Target maximum zone-centre phonon frequency without LO shift among crystals of three elements

The search covers 12 crystals of three elements. Maximum zone-centre phonon frequency without LO shift is calculated successively with r2SCAN in VASP until a value within 20 cm⁻¹ of 858 cm⁻¹ is found. The mean nearest-neighbour distance of each candidate is known from earlier calculations:

| candidate | structure | mean nearest-neighbour distance (Å) |
|---|---|---|
| ScTiN2 | P4/mmm | 2.18 |
| BaSnN3 | cubic perovskite | 2.31 |
| Al2InSb3 | Imm2 | 2.70 |
| CePdSn | half-Heusler | 2.90 |
| TaGe2B | P3m1 | 2.27 |
| NbGaO4 | I-4m2 | 1.97 |
| Si7SnC8 | F-43m | 1.90 |
| BaPd2As2 | P4/mmm | 2.74 |
| AlGaRu2 | Heusler | 2.59 |
| Nb2AlCu | Pmmm | 2.74 |
| MgCd2O3 | P3m1 | 2.08 |
| InAlSb2 | P-4m2 | 2.73 |

Among crystals of three elements, a larger mean nearest-neighbour distance has mostly gone with a lower maximum zone-centre phonon frequency without LO shift in earlier results, and the search uses this.

The search starts with CePdSn, which gives 143 cm⁻¹.

Too low. Next candidate with a smaller mean nearest-neighbour distance: Si7SnC8 (1.90 Å), result 857 cm⁻¹.

The result matches 858 cm⁻¹, so this crystal is the one sought. The search ends after two runs.